AM05 calculations in SIESTA 5.4.2 are run one candidate at a time to find which of 8 crystals with the cubic perovskite structure has a band gap of 1.01 eV, within 0.08 eV. The table below lists the formation energy of each candidate, taken from earlier calculations.

| candidate | formation energy (eV/atom) |
|---|---|
| PbTiO3 | −2.365 |
| TiSnO3 | −2.276 |
| LaAlO3 | −3.347 |
| SnPbO3 | −1.276 |
| CaTiO3 | −3.301 |
| BaNbO3 | −2.969 |
| CsSnI3 | −1.256 |
| PbZrO3 | −2.481 |

For crystals with the cubic perovskite structure, earlier results indicate that the band gap is mostly smaller where the formation energy is higher, which informs the choice of candidate.

For the first candidate, PbZrO3, the result is 2.30 eV. Since the result is too high, CsSnI3 is chosen for its higher formation energy (−1.256 eV/atom). It gives 0.20 eV. Too low. Next comes TiSnO3, whose formation energy is lower at −2.276 eV/atom, and it gives 1.02 eV. Here the result falls within the tolerance, identifying this crystal as the one looked for.